### Selection of a crystal from crystals of space group P-42_1m by its minimum direct gap

Among 13 crystals of space group P-42_1m, one with a minimum direct gap of 2.443 eV (within 0.100 eV) is sought. Candidates are calculated one after the other with HSE06 in VASP 6.6.1. All structures were relaxed with PBEsol before these calculations were carried out.

For each candidate, the mean atomic mass is already available:

| candidate | mean atomic mass (u) |
|---|---|
| TaAlO4 | 45.32 |
| WO3 | 57.96 |
| HfAg4Se2S2 | 92.45 |
| VAlO4 | 23.65 |
| AlPO4 | 20.33 |
| HfTiO4 | 48.39 |
| GeSnO4 | 42.56 |
| YAgTe2 | 112.99 |
| TiGeO4 | 30.75 |
| AlAsO4 | 27.65 |
| TiAg4Se2S2 | 77.93 |
| AlBiO4 | 49.99 |
| SiGeO4 | 27.45 |

Among crystals of space group P-42_1m, minimum direct gap mostly falls as mean atomic mass rises according to earlier results. This trend was used to pick the next candidate.

The search begins with AlPO4. Its minimum direct gap comes out as 5.575 eV. As the result is above the target, HfAg4Se2S2 was chosen next for its higher mean atomic mass (92.45 u). This gives 2.380 eV. This crystal meets the tolerance and is the one that was looked for.